Let's find the strain along [1-100] under uniaxial stress at which the minimum direct gap of Zn2CdS3 (P3m1) hits 1.441 eV, within 0.007 eV. We use VASP with TPSS for each run. The list of possible settings is short: -3.6, -2.4, -1.2 and 0 %. Nothing outside that list can be run.

At 0 %, our first calculation comes out at 1.573 eV. Since the first run sat at one end of the range and its value was already too high, there is only one direction left to go. So we move to -1.2 %, which gives 1.529 eV.

A straight line through the last two runs reaches the target at about -3.6 %. The nearest setting we can use is -3.6 %, and it gives 1.441 eV. This result is close enough to the target of 1.441 eV, which ends the search.